We sought, among 13 crystals of space group P3m1, a crystal with a density of 7.8 g/cm³ to within 0.3 g/cm³. Candidates were calculated one after another with PET-OMat-S using UPET.

For all candidates, the mean atomic mass is known in advance, as listed below.

<table>
<tr><th>candidate</th><th>mean atomic mass (u)</th></tr>
<tr><td>GaBP2</td><td>35.62</td></tr>
<tr><td>Ge4SnC3</td><td>55.66</td></tr>
<tr><td>HfCrWC3</td><td>75.06</td></tr>
<tr><td>CaZnCd2O4</td><td>49.28</td></tr>
<tr><td>CuBiTe2</td><td>131.93</td></tr>
<tr><td>InAu2Sb3</td><td>145.67</td></tr>
<tr><td>NiAuSnBi</td><td>145.84</td></tr>
<tr><td>ZrNb2Mo3N6</td><td>54.08</td></tr>
<tr><td>Cd5PbS6</td><td>80.13</td></tr>
<tr><td>NbSi3C4</td><td>28.15</td></tr>
<tr><td>MnCdS2</td><td>57.87</td></tr>
<tr><td>Ti3Cu5Mo2</td><td>65.32</td></tr>
<tr><td>Ta2W4CN5</td><td>98.28</td></tr>
</table>

For crystals of space group P3m1, earlier results indicate that the density is mostly higher where the mean atomic mass is higher. The search made use of this relation.

1. The search started with NbSi3C4, whose density comes out as 4.1 g/cm³.
2. To raise the result, we selected a crystal with a higher mean atomic mass: Ti3Cu5Mo2, at 65.32 u. Its calculation yields 7.6 g/cm³.

The result lies within the tolerance, and this crystal is therefore the one sought.